Determination of the thickness of a film with (11-20) faces that gives MgZn2O3 (P3m1) the required minimum direct gap

This section describes a search for the thickness of a film with (11-20) faces that brings the minimum direct gap of MgZn2O3 (P3m1) to 1.833 eV, within 0.020 eV. All runs use PBE in the unnamed code. Calculations are available only at the following settings: 4.9, 6.5, 8.2 and 9.8 Å.

Starting at 9.8 Å, the value obtained is 1.642 eV. At the extreme setting used first, the computed value is too low. The remaining settings lie on a single side, and 8.2 Å is taken next. It gives 1.722 eV.

The change was in the correct direction but insufficient. Continuing to 6.5 Å gives 1.837 eV. This is sufficiently close to 1.833 eV, and the search concludes at this point.